Calculations with PET-OMAD-S in UPET 0.3.1 are used to find the share of Cu replaced by Au that gives ScCuSi (P-62m) a formation energy of -0.807 eV/atom, with a tolerance of 0.006 eV/atom. Runs are available at 0, 33.3, 66.7 and 100 % and at no intermediate or further settings.

At 100 %, the first calculation gives -0.839 eV/atom.

With the first run at the edge of the range giving too low a value, the search could only move in one direction. 66.7 % was therefore used next and gave -0.808 eV/atom. The result is within the tolerance, which ends the search. In total, two runs were needed.